Among 9 crystals that contain calcium, we look for one with an effective electron mass of 0.554 mₑ, within 0.010 mₑ. The effective electron mass is calculated with PBE in GPAW for one candidate after another. Earlier calculations have already provided the band gap for all candidates. They are collected in the following table.

```
candidate           band gap (eV)
CaMgNF (I-4m2)              0.810
SrCaZr2O6 (P4/mmm)          3.313
CaMnS2 (I4_1/amd)           0.897
SrCaTeS (R3m)               1.578
Ca2ZrPbO6 (P4/mmm)          1.991
Ca2WSeO8 (I-4)              3.851
BaCa3Cl4F4 (I4mm)           5.567
CaSn2PbO6 (I-42m)           1.435
CaPbF4 (R-3m)               4.596
```

For crystals that contain calcium, earlier results suggest that band gap and effective electron mass mostly rise together. A candidate with a larger band gap is therefore likely to have a larger effective electron mass, and we choose accordingly.

1. The search opens with Ca2ZrPbO6. Its effective electron mass is 0.320 mₑ.
2. The value lies below the target. Moving to a larger band gap, we calculate Ca2WSeO8, whose band gap is 3.851 eV, and get 1.135 mₑ.
3. The result is above the target. We therefore try SrCaZr2O6, with a smaller band gap of 3.313 eV, and obtain 0.518 mₑ.

After three runs, the search ends without a match. Taken together, the results so far and the rule that guided the search place the wanted crystal at a band gap between 3.313 eV and 3.851 eV, yet none of the untried candidates falls in that range. The closest result was that of SrCaZr2O6, at 0.518 mₑ.